### Locating a crystal with a chosen band gap among crystals of space group P3_121

We look for a crystal among 10 crystals of space group P3_121 whose band gap is 6.1 eV, to within 0.1 eV. Each candidate is calculated separately with PBE, using the unnamed code.

The following table gives, for each candidate, the volume per atom as found in earlier calculations.

```
candidate  volume per atom (Å³)
Be2Ge                      13.4
CO2                         7.4
IrSi2Ge2                   17.0
SnO2                       18.4
Mg2Cl                      24.5
GeO2                       14.4
HgO                        18.9
RbH2                       41.2
Zn2S                       26.9
CsC2                       33.4
```

To guide the choice, we rely on a trend seen in earlier results for crystals of space group P3_121: where the volume per atom is larger, the band gap is mostly smaller.

We begin with IrSi2Ge2. Result: 0.0 eV. The value falls short of the target. A candidate with a smaller volume per atom is CO2 (7.4 Å³), and its result is 6.1 eV. This value matches the target of 6.1 eV, so the crystal is the one sought, and we stop here.